# Finding the biaxial strain in the (001) plane that gives ZrTi5N6 (C2/m) the wanted strain normal to the plane

The aim here is to find the biaxial strain in the (001) plane at which ZrTi5N6 (C2/m) has a strain normal to the plane of -0.677 %, to within 0.100 %, using PBE in SIESTA 5.4.2. The choice is restricted to the settings -2, -1, +1 and +2 %, since runs are possible at these values only.

We start at -2 %, which gives 1.460 %. It is well established that a crystal that is stretched in a plane usually gets thinner across it. With the current value too high, the sensible next choice is +1 %, and it yields -0.720 %. Since this lies within the tolerance, no further runs are needed.